# Finding the strain along [1-100] under uniaxial stress that gives NaLiTa2O6 (R3) a chosen volume per atom

At which strain along [1-100] under uniaxial stress does the volume per atom of NaLiTa2O6 (R3) reach 11.54 Å³, within 0.02 Å³? Calculations with PBEsol in VASP 6.6.1 answer this. A run can be set up at -3, -1.5, 0, +1.5 and +3 %, but not at any other setting.

Starting at 0 %, the calculation gives 11.33 Å³. So far the result is too low. It is known that stretching a crystal usually gives it more volume. This points to +3 % as the next setting, which gives 11.55 Å³. This is within the tolerance, and the search ends after two runs.